Finding the biaxial strain in the (10-10) plane that gives ZnS (P6_3mc) a target density

Target: a density of 3.92 g/cm³ for ZnS (P6_3mc), within 0.01 g/cm³. Setting varied: biaxial strain in the (10-10) plane. Each run is calculated with PET-OMat-S in UPET 0.3.1. The set of permitted settings is limited to -3, -1.5, 0, +1.5 and +3 %.

A first calculation at 0 % gives 4.00 g/cm³. It is known that stretching a crystal usually lowers its density. As the value so far is too high, +3 % is the appropriate next setting. It yields 3.86 g/cm³. A straight line through the last two runs reaches the target at about +1.7 %. The nearest available setting is +1.5 %, which gives 3.93 g/cm³. With this result inside the tolerance, the workflow finishes after three runs.